The aim is a Debye temperature of 303.4 K for ScPdSb (half-Heusler), within 1.0 K, and the setting to vary is the share of Pd replaced by Pt. Each run is a PBEsol calculation in the unnamed plane-wave code. Keep in mind that the only settings I am able to compute are 0, 25, 50, 75 and 100 %.

At 0 % I obtain 320.4 K. My first run used a setting at one end of the range, and the value came out too high. That leaves settings on one side only, so I try 50 % next, which gives 308.2 K. Drawing a straight line through the last two results, I expect the target near 70 %. I take the closest available setting, 75 %, and get 303.5 K. This is near enough to 303.4 K, and the search is finished.

I collect every run from the steps above in the following table, in the order in which they were made.

| share replaced (%) | elastic Debye temperature (K) |
|---|---|
| 0 | 320.4 |
| 50 | 308.2 |
| 75 | 303.5 |